This search asks which of 12 crystals of space group P2/m reaches a density of states near the Fermi level of 0.345 states/eV per atom, with a tolerance of 0.060 states/eV per atom. The calculations use LDA in Quantum ESPRESSO and treat the candidates one by one. For these calculations we started from crystal structures that had been relaxed with PBE. Before calculating anything, we collect the known mean atomic mass of every candidate in a table.

| candidate | mean atomic mass (u) |
|---|---|
| Cu5Pt | 85 |
| PtIr3 | 193 |
| CoNi2Pt | 93 |
| MnWB8 | 33 |
| Cu2AgIr | 107 |
| Ni3Pt | 93 |
| NiCu2Ag | 73 |
| Ni2PdPt | 105 |
| MnCrB8 | 19 |
| AgW3 | 165 |
| Ni5Pt | 81 |
| Hf2TiCrN4 | 64 |

We can let earlier results guide the search. Among crystals of space group P2/m, those with a higher mean atomic mass have mostly also shown a higher density of states near the Fermi level. A first calculation for NiCu2Ag gives 0.541 states/eV per atom. The result is too high. Following our rule, we turn to Hf2TiCrN4, which has a lower mean atomic mass of 64 u, and obtain 0.367 states/eV per atom. This crystal therefore meets the target of 0.345 states/eV per atom within the tolerance, and the search stops after two runs.